Screening of crystals of three elements for a chosen maximum zone-centre phonon frequency without LO shift

This search covers 14 crystals of three elements. It looks for a maximum zone-centre phonon frequency without LO shift of 590 cm⁻¹, within 20 cm⁻¹. Each run is an r2SCAN calculation in the unnamed plane-wave code for a single candidate.

Known mean atomic masses of the candidates:

| candidate | structure | mean atomic mass (u) |
|---|---|---|
| TiNbAl2 | I-4m2 | 49 |
| MgZnS2 | I-42d | 38 |
| Ga2InN3 | Imm2 | 49 |
| GaBSb2 | R3m | 81 |
| PbTiO3 | cubic perovskite | 61 |
| Sn2Pb3Se5 | R-3m | 125 |
| Ga3PN2 | Cmc2_1 | 45 |
| Cu2SiS3 | Cmc2_1 | 42 |
| YAl4N5 | C2/m | 27 |
| Ga2PN | Pmn2_1 | 46 |
| InAlSb2 | R3m | 96 |
| Ga2PN | P3m1 | 46 |
| HfVN2 | Pmmn | 64 |
| B4P3N | R3m | 19 |

The choice of candidates relies on earlier results for crystals of three elements. There, the maximum zone-centre phonon frequency without LO shift mostly falls as the mean atomic mass rises. Those with a higher mean atomic mass mostly have a lower maximum zone-centre phonon frequency without LO shift. Run 1: PbTiO3. Result: 483 cm⁻¹. The last result is too low. A crystal with a lower mean atomic mass is next. This is Ga2PN (Pmn2_1), with a mean atomic mass of 46 u. It gives 580 cm⁻¹. The tolerance is met. This crystal is the result of the search.